Maximum zone-centre phonon frequency without LO shift across crystals that contain scandium: looking for a match

Goal: among 11 crystals that contain scandium, one with a maximum zone-centre phonon frequency without LO shift of 312.72 cm⁻¹, within 20.00 cm⁻¹. I run PET-OMat-S in UPET on the candidates one after the other. From earlier calculations I already have the mean nearest-neighbour distance of each candidate:

| candidate | mean nearest-neighbour distance (Å) |
|---|---|
| ScAlB2N4 (P3m1) | 1.702 |
| Sc3GaN4 (Pmmm) | 2.214 |
| SmScIr4 (F-43m) | 2.812 |
| Y3Sc4InN8 (Pmmm) | 2.338 |
| ScFeRh (Imma) | 2.614 |
| YScN2 (C2/m) | 2.303 |
| Sc5In2N7 (C2/m) | 2.242 |
| YScAl4N6 (Cm) | 1.947 |
| Sc3In2N5 (I4/mmm) | 2.251 |
| Sc6InN7 (R-3m) | 2.264 |
| Sc2Ni2Br3N3 (P-6m2) | 2.203 |

From what I have seen before for crystals that contain scandium, the maximum zone-centre phonon frequency without LO shift tends to fall as the mean nearest-neighbour distance rises. I pick candidates on that basis. For YScN2, the first candidate, the result is 593.92 cm⁻¹. That is too high, so next is a crystal with a larger mean nearest-neighbour distance: SmScIr4, at 2.812 Å. It gives 225.09 cm⁻¹. The last two results point, along a straight line, to a mean nearest-neighbour distance near 2.691 Å. I ran ScFeRh, whose mean nearest-neighbour distance is 2.614 Å, and got 314.48 cm⁻¹. This is within tolerance, so the search ends here after three runs.